Which strain along [11-20] under uniaxial stress gives ZnHgS2 (P3m1) a transverse strain of 1.021 % within 0.100 %? Runs with SevenNet-l3i5 in SevenNet answer this. Runs are possible only at -3, -1.5, +1.5 and +3 %.

First run at +3 % gives -1.026 %.
The value so far is too low. Since a crystal that is stretched in one direction usually shrinks across it, the next setting is +1.5 %, which gives -0.511 %.
By a straight line through the last two runs, the target lies at about -3.0 %. Run at -3 %, the nearest available: 0.999 %.
That matches 1.021 % within tolerance, and the search stops here, after three runs.

All runs, in the order made:

```
strain (%)	transverse strain (%)
3	-1.026
1.5	-0.511
-3	0.999
```